We look for the biaxial strain in its plane that gives GaSe (single layer) a band gap of 1.30 eV, within 0.04 eV. Each run is a PBE calculation in GPAW 26.7.0. Pick the setting from this list: -1.2, 0, +1.2 and +2.4 %. Other values cannot be run.

First we calculate at 0 %. This gives 1.82 eV. The value is too high. We do not yet know the direction. A second run at -1.2 % gives 2.09 eV. From the last two runs, a straight line points to about +2.3 %. We use +2.4 %, the nearest available setting. The result is 1.32 eV. This lies within the tolerance. The search took three runs.